## Search among crystals that contain oxygen for a crystal with the wanted density

Which of 15 crystals that contain oxygen has a density of 9.06 g/cm³, within 0.20 g/cm³? We calculate the density for one candidate at a time with SCAN in VASP.

The following table gives the mean atomic mass of the candidates, known before the search.

<table>
<tr><th>candidate</th><th>structure</th><th>mean atomic mass (u)</th></tr>
<tr><td>Nb2MoO8</td><td>Cmm2</td><td>37.3</td></tr>
<tr><td>ZrAlAg2BO6</td><td>R3m</td><td>40.1</td></tr>
<tr><td>KO</td><td>P6_3/mmc</td><td>27.5</td></tr>
<tr><td>BaO2</td><td>Pnma</td><td>56.4</td></tr>
<tr><td>Ba3ZrTi2O9</td><td>P4mm</td><td>49.5</td></tr>
<tr><td>SnO2</td><td>rutile</td><td>50.2</td></tr>
<tr><td>MgZnO2</td><td>P-6m2</td><td>30.4</td></tr>
<tr><td>Ge2SeSO6</td><td>Pm</td><td>35.2</td></tr>
<tr><td>ZrHfO4</td><td>P-4m2</td><td>55.6</td></tr>
<tr><td>AlHO2</td><td>Pmn2_1</td><td>15.0</td></tr>
<tr><td>RuWO4</td><td>P-42_1m</td><td>58.2</td></tr>
<tr><td>In6WO12</td><td>R-3</td><td>56.0</td></tr>
<tr><td>SiO2</td><td>Pa-3</td><td>20.0</td></tr>
<tr><td>CuScO2</td><td>R-3m</td><td>35.1</td></tr>
<tr><td>La2LuYO6</td><td>P3m1</td><td>63.8</td></tr>
</table>

Earlier results for crystals that contain oxygen show that those with a higher mean atomic mass mostly have a higher density. This guides the choice of the next candidate.

1. The first candidate is SiO2, with a density of 4.56 g/cm³.
2. Since the value is too low, the next choice is In6WO12, with a higher mean atomic mass of 56.0 u. The calculation returns 7.56 g/cm³.
3. To bring the result up toward the target, we choose a higher mean atomic mass: RuWO4 with 58.2 u, giving 8.95 g/cm³.

This crystal is the one the search looks for, so the search ends here.